## Finding the strain along [010] under uniaxial stress that gives ZrHf3N4 (Imm2) the wanted mean nearest-neighbour distance

Let's find which strain along [010] under uniaxial stress brings the mean nearest-neighbour distance of ZrHf3N4 (Imm2) to 2.257 Å, within 0.001 Å. The calculations use PBE in VASP. The set of possible runs is limited to -2, -1, 0, +1 and +2 %.

Starting at 0 %, the result is 2.267 Å.

The current value is too high. It is known that stretching a crystal usually moves its atoms apart. Following that, the next setting is -2 %, with a result of 2.257 Å.

This result is within the tolerance, which ends the search.